## Which of the crystals of space group I4/mmm has the maximum atomic spin moment we want

Take 11 crystals of space group I4/mmm. We're looking for a maximum atomic spin moment of 2.125 μB, to within 0.100 μB. We compute one candidate at a time, with PBE in VASP.

Earlier calculations gave the mean nearest-neighbour distance for every candidate. The table lists them.

<table>
<tr><th>candidate</th><th>mean nearest-neighbour distance (Å)</th></tr>
<tr><td>TmNi2Si2</td><td>2.45</td></tr>
<tr><td>Fe4CoPt3</td><td>2.63</td></tr>
<tr><td>TmNi2B2C</td><td>1.85</td></tr>
<tr><td>SrMnIn2</td><td>3.11</td></tr>
<tr><td>CoNi2Cu2</td><td>2.48</td></tr>
<tr><td>Fe3Pd2</td><td>2.53</td></tr>
<tr><td>BaMn2As2</td><td>2.61</td></tr>
<tr><td>SmZn2Pd2</td><td>2.68</td></tr>
<tr><td>Fe2Cu3Pt2</td><td>2.57</td></tr>
<tr><td>Ta4Al3Co8Ag</td><td>2.52</td></tr>
<tr><td>ZrMn4Al8</td><td>2.56</td></tr>
</table>

We look at earlier results for crystals of space group I4/mmm. Those with a larger mean nearest-neighbour distance mostly show a larger maximum atomic spin moment. So we choose with that in mind. For SmZn2Pd2, the maximum atomic spin moment is 5.500 μB. That's our starting point. The value is too high, so we move to a smaller mean nearest-neighbour distance. We take TmNi2B2C (1.85 Å) and get 1.422 μB. Too low. So next we want a larger mean nearest-neighbour distance. That's TmNi2Si2, at 2.45 Å. It gives 1.412 μB. The result for TmNi2Si2 moved away from the target. That goes against the rule of thumb. So the mean nearest-neighbour distance isn't all that counts. We keep going. To bring the value up toward the target, BaMn2As2 was taken next for its larger mean nearest-neighbour distance of 2.61 Å. The result was 2.060 μB. That is within the tolerance of the target. So we have found it, after four runs.